Calculations with PBEsol in Quantum ESPRESSO seek the strain along [0001] under uniaxial stress at which the phonon-limited electron mobility at 300 K of BaAlGeH (P3m1) equals 141.67 cm²/(V s), within 1.00 cm²/(V s). Mobilities combine HSE06 bands (VASP) with GGA electron–phonon couplings (Quantum ESPRESSO). The possible settings are -1.6, -0.8, 0, +0.8 and +1.6 %. Values between them were not calculated.

A first calculation at 0 % yields 129.26 cm²/(V s).

The value is too low. With only one run, the direction is unclear. A run at +0.8 % gives 124.50 cm²/(V s).

A linear estimate from the last two runs puts the target near -2.09 %. The closest setting is -1.6 %, which gives 142.17 cm²/(V s).

The result lies within the tolerance. No further runs were needed.